At which biaxial strain in the (001) plane does the band gap of ZrHfO4 (Pmmn) come to 4.11 eV, within 0.03 eV? This was answered with PBE calculations in VASP 6.6.1. Runs were possible only at 0, +0.8, +1.6 and +2.4 %.

Run 1 was made at 0 % and gave 4.20 eV. An initial value above the target, obtained at the limit of the range, left settings on only one side to try. Next was +0.8 %: 4.05 eV. The target, 4.11 eV, was bracketed by 0 % and +0.8 % but not reached within the tolerance by either. Of the two, +0.8 % was closer and gave 4.05 eV. On a straight line between the results, the target fell at about +0.48 %.